### Progress on adjusting biaxial strain in the (0001) plane to bring the in-plane stress of Al2InN3 (P3m1) to a target value

We want to find the biaxial strain in the (0001) plane at which the in-plane stress of Al2InN3 (P3m1) comes to 5.2 GPa, to within 1.0 GPa, using PBEsol calculations in Quantum ESPRESSO. The calculations can be done at -3, -1.5, +1.5 and +3 % and at no other settings.

Our first calculation was done at +3 %. It gives 10.1 GPa. Our current value was too high. Physics helps here: more stretching needs more tensile stress. That fixes the side of the next setting, +1.5 %, and the run there gave 5.3 GPa. This result is inside the tolerance, so the search is complete.